## Search among crystals of space group P4/mmm for a target maximum zone-centre phonon frequency without LO shift

This section describes a search among 12 crystals of space group P4/mmm for a maximum zone-centre phonon frequency without LO shift of 724 cm⁻¹, with a tolerance of 30 cm⁻¹. Calculations are performed with MACE-MPA-0 in MACE 0.3.16, one candidate at a time. Values of mean nearest-neighbour distance from earlier calculations are given for each candidate in the following table.

```
candidate,mean nearest-neighbour distance (Å)
ScTaPb2O6,2.16
LaScN2,2.49
In8Te3SO8,2.41
Ba2Zr3SnO9,2.29
NbCo2Rh,2.65
Y2MgSnO6,2.10
ZnNi3Ru2,2.57
In2ICl,3.40
Ba3ZrNb2O9,2.26
La2GaCu,3.19
Cs2InAuI6,3.20
Mn2ZnNi3,2.52
```

The choice of candidates is guided by earlier results for crystals of space group P4/mmm, in which a larger mean nearest-neighbour distance mostly goes with a lower maximum zone-centre phonon frequency without LO shift.

The calculation of In2ICl is carried out first and gives 71 cm⁻¹. A smaller mean nearest-neighbour distance is sought in the next candidate because the last result lies below the target. This leads to In8Te3SO8, with 2.41 Å, which gives 543 cm⁻¹. This result is below the target, so a crystal with a smaller mean nearest-neighbour distance is taken next: Y2MgSnO6, whose mean nearest-neighbour distance is 2.10 Å. It gives 862 cm⁻¹. Drawing a straight line through the last two points, the target should sit near a mean nearest-neighbour distance of 2.23 Å. Ba3ZrNb2O9 is nearest among those left, with 2.26 Å, and comes out at 603 cm⁻¹. A linear estimate from the last two results places the target near a mean nearest-neighbour distance of 2.19 Å. The closest remaining candidate is ScTaPb2O6, at 2.16 Å, which yields 734 cm⁻¹. The search ends here, since this crystal reaches the target of 724 cm⁻¹ within the tolerance after five runs.